The target was a band gap of 6.11 eV, within 0.01 eV, for Li3PO4 (Pnma), to be reached by choosing the biaxial strain in the (010) plane. The calculations were done with vdW-DF in SIESTA 5.4.2. All crystal structures came from an earlier relaxation with r2SCAN. Runs were possible only at 0, +1, +2 and +3 %.

The search began at 0 %, which gave 6.30 eV. Because the first run had already used an extreme setting and its value was too high, the search could only move in one direction. The next run used +2 %, which gave 6.11 eV. Since this lay within the tolerance, the search was complete.